A wanted band gap sought among crystals that contain oxygen

Which of 10 crystals that contain oxygen has a band gap of 1.03 eV, within 0.20 eV, is determined with HSE06@PBE in GPAW 26.7.0, the band gap being calculated for one candidate at a time. The geometries were taken from an earlier relaxation with PBE+D3(BJ).

The table below gives the mean atomic mass, which is known beforehand for each candidate.

\begin{tabular}{lr}
\hline
candidate & mean atomic mass (u) \\
\hline
Cs2Na2Br2O (I4/mmm) & 69.66 \\
SbOF (P2\_1/c) & 52.25 \\
Hg6Si2O7 (C2/m) & 91.45 \\
AlBiO3 (R-3) & 56.79 \\
AlHO2 (Pmmn) & 15.00 \\
CaH2O2 (P-3m1) & 14.82 \\
Zn2CdSn3O6 (P4mm) & 57.94 \\
MgGeO3 (P4mm) & 28.99 \\
CaZrI2O2 (P4mm) & 69.52 \\
MgSn5O6 (Pmm2) & 59.49 \\
\hline
\end{tabular}

The choice is guided by earlier results for crystals that contain oxygen, in which those with a higher mean atomic mass mostly have a smaller band gap.

As the first candidate, MgSn5O6 (Pmm2) is calculated, and its band gap comes out as 0.64 eV. The result falls short of the target, and a candidate with a lower mean atomic mass is therefore chosen, namely AlBiO3 (56.79 u). It yields 4.08 eV. Since the target has been exceeded, Zn2CdSn3O6 is chosen for its higher mean atomic mass of 57.94 u, and it gives 1.45 eV. No crystal was found. To reach 1.03 eV, a mean atomic mass between 57.94 u and 59.49 u would be required according to the results and the search rule, and no untried candidate has one. The value for MgSn5O6 (Pmm2), 0.64 eV, came closest.